Looking for a target mean nearest-neighbour distance among crystals of space group P3m1

The goal: among 11 crystals of space group P3m1, find a mean nearest-neighbour distance of 2.697 Å. Within 0.020 Å is fine. The mean nearest-neighbour distance comes from BEEF-vdW, run in VASP, candidate by candidate.

Here's the mean atomic mass of each candidate. That part is known already.

```
candidate    mean atomic mass (u)
TaMo2Te4Se2                115.69
Ga8Sb7P                     90.07
ZnCd5Se6                    91.77
MgSnPbS3                    74.40
WMo2Te4Se2                 116.01
SiC                         20.05
InBSb2                      92.29
ZnCd5Te6                   116.09
GaInP2                      61.62
ZnCd5S6                     68.32
MgSnPbTe3                  122.17
```

We look at earlier results for crystals of space group P3m1. Those with a higher mean atomic mass mostly show a larger mean nearest-neighbour distance. So we choose with that in mind.

We start with Ga8Sb7P. Its mean nearest-neighbour distance comes out at 2.608 Å.

That's below the target. We go for a higher mean atomic mass: InBSb2, with 92.29 u. Result: 2.473 Å.

The rule of thumb didn't hold for InBSb2. Its result is further from the target. The mean atomic mass alone doesn't decide it. We carry on. To bring the value up, I go to a crystal with a higher mean atomic mass: TaMo2Te4Se2 (115.69 u). It gives 2.705 Å.

Good. This is the crystal we wanted.